Calculations with PBEsol in VASP 6.6.1 determine the share of Ti replaced by V at which TiN (rock salt) has a mean nearest-neighbour distance of 2.1044 Å, to within 0.0030 Å. Runs are available only at 0, 25, 50, 75 and 100 %.

The search begins at 75 %, with a result of 2.0543 Å. This is below the target. To find which way to go, a second run follows at 100 %. It gives 2.0381 Å. The value moved away from the target, so the next run is on the other side, at 50 %. It gives 2.0697 Å. Not far enough yet. Continuing in the same direction to 0 %: 2.1030 Å. The result lies within tolerance. Total: four runs.